Question: at which share of V replaced by Ge does the volume per atom of VS2 (rutile) reach 20.3 Å³, within 0.2 Å³? Calculations with HSE06 in the unnamed code are used to find out. The available settings are 0, 25, 50 and 100 %, and no others can be run.

Starting at 0 %, the calculation gives 16.9 Å³. Too low on the first run, which already used an extreme setting. The remaining choices all lie on one side. Trying 50 %: 18.7 Å³. The last two runs, joined by a straight line, put the target near 94 %. Next is 100 %, the nearest available, with 20.2 Å³. This meets the target of 20.3 Å³. Search ends.